At which strain along [001] under uniaxial stress does the c-axis product of resistivity and mean free path of WSi2 (I4/mmm) come to 43.721 ×10⁻¹⁶ Ω m²? The tolerance is 0.300 ×10⁻¹⁶ Ω m². Runs are done with r2SCAN in the unnamed code. Calculations can be done for -1.5, 0, +1.5 and +3 % and for no other settings.

The search starts at 0 %, which gives 45.844 ×10⁻¹⁶ Ω m². Above target. With one point the trend is unknown, so +3 % is tried next. Result: 40.942 ×10⁻¹⁶ Ω m².

By a straight line through the last two results, the target lies near +1.3 %. +1.5 % is the closest setting available. It yields 43.864 ×10⁻¹⁶ Ω m². This lies within the tolerance. The search ends.